The transverse strain of Ga2O3 (R-3c) depends on the strain along [0001] under uniaxial stress. We seek the setting that gives 0.5 %, within 0.1 %, using calculations with PET-OMAD-S in UPET. The admissible settings for a run are -2, -1, +1 and +2 %. No other values can be treated.

We begin at -1 %, which yields 0.2 %.

As the value found so far is too low and a crystal that is stretched in one direction usually shrinks across it, the search continues with -2 %. The result at this setting is 0.5 %. This value is close enough to 0.5 %, and the search is complete after two runs.